## On the strain along [11-20] under uniaxial stress at which ZnS (wurtzite) attains a set mean nearest-neighbour distance

For ZnS (wurtzite), the strain along [11-20] under uniaxial stress is varied until the mean nearest-neighbour distance equals 2.3081 Å within 0.0008 Å. All runs use PET-OMAD-S in UPET. No settings other than -3.6, -2.4, -1.2 and 0 % are available for runs.

At 0 %, the first result is 2.3192 Å.

So far the result is too high. It is known that stretching a crystal usually moves its atoms apart. The next setting was therefore -2.4 %, which gave 2.3078 Å.

The target of 2.3081 Å is met within the tolerance. The search is complete after two runs.

By interpolation, the exact target of 2.3081 Å corresponds to about -2.34 %.